## Identifying a crystal with a given volume per atom among crystals that contain iridium

To determine which of 10 crystals that contain iridium has a volume per atom of 10.4 Å³ (tolerance 0.2 Å³), successive LDA calculations were performed in VASP 6.6.1, one candidate at a time.

For each candidate the mean atomic mass is already available, and the values are listed below.

| candidate | structure | mean atomic mass (u) |
|---|---|---|
| IrSi | Pnma | 110 |
| Al8Co3Ir5 | Amm2 | 85 |
| Al2Ir | P4/mmm | 82 |
| Ir3Ru3W2 | P-6m2 | 156 |
| LaCe2Ir9 | R3m | 179 |
| Co4Ni2Ir | Cm | 78 |
| Fe2Ni2Pd3Ir | Pmmm | 93 |
| Cu3Ir | P6_3/mmc | 96 |
| IrMoSi | half-Heusler | 105 |
| IrRu2MoO8 | Cmm2 | 52 |

Among crystals that contain iridium, earlier results show that a higher mean atomic mass generally goes with a larger volume per atom. This trend guided the choice of candidates.

We began with Al2Ir, for which the volume per atom was calculated to be 16.6 Å³.

The result lies above the target. The next candidate, IrRu2MoO8, has a lower mean atomic mass (52 u) and gave 10.4 Å³.

As the value lies within the tolerance, this is the crystal sought, found after two runs.